Search over biaxial strain in the (0001) plane for the density of Te (P3_121)

The question was at which biaxial strain in the (0001) plane the density of Te (P3_121) reached 6.802 g/cm³, within 0.020 g/cm³. It was answered with PBE+D3(BJ) calculations in Quantum ESPRESSO 7.5. Runs were available for -2, -1, 0, +1 and +2 %, and only for these.

The search began at 0 %, which gave 6.663 g/cm³.

It is known that stretching a crystal usually lowers its density. With the value too low, -2 % was chosen next and gave 6.834 g/cm³.

Since the results at -2 % and 0 % bracketed the target, the next run was at -1 %, which lies between them. The result was 6.748 g/cm³.

For the target of 6.802 g/cm³, the search stopped at the neighbouring settings -2 % and -1 %, whose results lay on opposite sides of it and outside the tolerance. Of these, -2 % came closer, with 6.834 g/cm³. A straight-line estimate between the two gave about -1.6 %.

All runs are collected in the table below, in the sequence in which they were performed.

| strain (%) | density (g/cm³) |
|---|---|
| 0 | 6.663 |
| -2 | 6.834 |
| -1 | 6.748 |